The question is which biaxial strain in the (001) plane gives Hf2Cu (I4/mmm) a strain normal to the plane of 0.9 %, within 0.2 %. It was answered by calculations with SevenNet-l3i5 in SevenNet. Calculations are available only at the following settings: -1.6, -0.8, +0.8 and +1.6 %.

The first run, at +1.6 %, gives -2.2 %. The value so far is too low. Since a crystal that is stretched in a plane usually gets thinner across it, the next setting to try is -0.8 %, which gives 1.0 %. That is close enough to the target of 0.9 %, and the search ends. By interpolation between the runs, the value would equal 0.9 % at roughly -0.725 %.